For Al2GaInSb2As2 (Pm), we look for the biaxial strain in the (001) plane giving a strain normal to the plane of 0.89 %, accepting results within 0.10 %. The calculations use PBE in VASP. The workflow supports runs at the following settings only: -2.4, -1.2, +1.2 and +2.4 %.

The search begins with a run at +1.2 %. The result is −0.60 %. Because a crystal that is stretched in a plane usually gets thinner across it and the current value is too low, the workflow selects −2.4 % as the next setting. It returns 1.32 %. A linear estimate from the last two results puts the target at roughly −1.6 %, so the next run is at −1.2 %. It gives 0.63 %. As the neighbouring settings −2.4 % and −1.2 % bracket 0.89 % but both miss the tolerance, the search closes without a result. The nearest value is 0.63 %, obtained at −1.2 %, and a straight line between the two results meets the target at approximately −1.7 %.